There are 15 point defects in crystals that contain gallium to choose from. We want one with a substitution energy of 1.69 eV, give or take 0.20 eV. We calculate one candidate at a time with PBEsol in the unnamed code. We already have the distance to the site's neighbours for each candidate from earlier calculations. Here they are.

```
candidate    crystal structure                      defect  mean distance to neighbours (Å)
ZnGa2SiAs4               I-42m  In-doped, cell of 40 atoms                            2.593
Al2GaInP4                  R3m  Cd-doped, cell of 32 atoms                            2.490
Sc2GaInO6                   R3  Sn-doped, cell of 40 atoms                            2.105
MgScGaSnN4                  Pm  Si-doped, cell of 32 atoms                            2.505
Ga4FeCo3                P4/mmm  Hg-doped, cell of 32 atoms                            2.637
Lu3GaO6                    R-3  Pb-doped, cell of 40 atoms                            2.269
Sc3Ga2InN6                  Cm  Zn-doped, cell of 24 atoms                            2.216
SrGa2Te2Se2               Cccm  Cl-doped, cell of 28 atoms                            2.827
Al2GaCo3                P4/mmm  Cu-doped, cell of 24 atoms                            2.453
SrGa2Te4                  Cccm  Ba-doped, cell of 28 atoms                            3.505
GaIn2AsN2                 Imm2  Se-doped, cell of 30 atoms                            2.664
Al2Ga4SbAs5                 Pm  Bi-doped, cell of 48 atoms                            2.654
AlGaSbP                    R3m   C-doped, cell of 28 atoms                            2.044
ZrAl2Ga                 I4/mmm  Sn-doped, cell of 36 atoms                            2.963
GaCuSe2                  I-42d  Au-doped, cell of 40 atoms                            2.547
```

Earlier results for point defects in crystals that contain gallium show a trend. Those with a larger distance to the site's neighbours mostly have a lower substitution energy. I used this to choose the next candidate.

The first candidate is In-doped ZnGa2SiAs4. Its substitution energy comes out as 0.39 eV. This is too low. So we pick a crystal with a smaller distance to the site's neighbours: Pb-doped Lu3GaO6, with 2.269 Å. It gives 4.45 eV. The last two results give a linear estimate of about 2.489 Å for the distance to the site's neighbours. Among those left, Cd-doped Al2GaInP4 is nearest, at 2.490 Å. It gives 1.76 eV. This result is within the tolerance, so the search is over. This is the crystal we wanted.